The goal is to find, among 11 crystals of space group I4/mmm, one with a basal-plane product of resistivity and mean free path of 12.3 ×10⁻¹⁶ Ω m² ± 0.6 ×10⁻¹⁶ Ω m². Each candidate is calculated with PBEsol in VASP 6.6.1. The table lists the volume per atom of each candidate, taken from earlier calculations.

| candidate | volume per atom (Å³) |
|---|---|
| LaRh2Ge2 | 18.2 |
| Al2Ni2Cu | 11.9 |
| SrCd4 | 25.9 |
| SrCu2As2 | 18.5 |
| LaNi2Si2 | 15.9 |
| TiCo3 | 11.3 |
| ScCu2 | 14.6 |
| MoSi2 | 13.3 |
| CuPd2 | 13.5 |
| FeCo2Ni | 10.6 |
| InCuAg2 | 16.4 |

Previous results for crystals of space group I4/mmm show volume per atom and basal-plane product of resistivity and mean free path rising together in most cases, with a larger volume per atom usually paired with a larger basal-plane product of resistivity and mean free path. This guides the selection.

For CuPd2, the first candidate, the calculated basal-plane product of resistivity and mean free path is 6.6 ×10⁻¹⁶ Ω m². The value falls short. ScCu2, with a larger volume per atom of 14.6 Å³, is tried next and gives 12.5 ×10⁻¹⁶ Ω m². This crystal meets the target of 12.3 ×10⁻¹⁶ Ω m² within tolerance, so the search stops.